### Zn4CdSe4S (Imm2): setting the minimum direct gap through the choice of shear strain between [001] and [100]

I searched for the shear strain between [001] and [100] that gives Zn4CdSe4S (Imm2) a minimum direct gap of 1.750 eV, accepting a deviation of 0.005 eV. All runs used r2SCAN with GPAW. Runs are possible at 0, +1.2, +2.4 and +3.6 % and at no other settings.

At +2.4 %, the calculation gives 1.690 eV.

Because the result is too low and the trend is not yet known, I ran a second calculation at +1.2 %. The result was 1.724 eV.

Linearly, the target would be reached at about +0.3 %. The nearest setting available is 0 %, and it yields 1.748 eV.

This meets the target within the tolerance. The search is complete after three runs.